The share of Mg replaced by Cd that gives MgSe (zinc blende) a chosen band gap

The aim is to find the share of Mg replaced by Cd at which the band gap of MgSe (zinc blende) reaches 1.973 eV, within 0.100 eV. Calculations with r2SCAN+rVV10 in VASP answer this. Only the settings 0, 25, 50, 75 and 100 % were available for the runs.

The starting point is 100 %. It gives 1.002 eV. Since the first setting lies at one end of the range, a result that is too low leaves only one side open. The search moves to 75 %. This run gives 1.543 eV.

Fitting a straight line to the last two runs points to about 55 %. We take 50 % as the nearest option. The result is 2.022 eV. The result falls within the tolerance. In total, the search took three runs.